To find out at which biaxial strain in the (001) plane the volume per atom of SrSbSe2F (P4/nmm) equals 24.1 Å³ to within 0.1 Å³, a series of r2SCAN+D3(BJ) calculations was run in GPAW 26.7.0. Only the settings -2.4, -1.2, 0, +1.2 and +2.4 % were available for the runs.

A first run was made at 0 % and gave 23.8 Å³. It is known that stretching a crystal usually gives it more volume. As the current value was too low, this pointed towards +1.2 %, and that run returned 24.1 Å³. This meets the target of 24.1 Å³ within the tolerance, which brought the search to an end.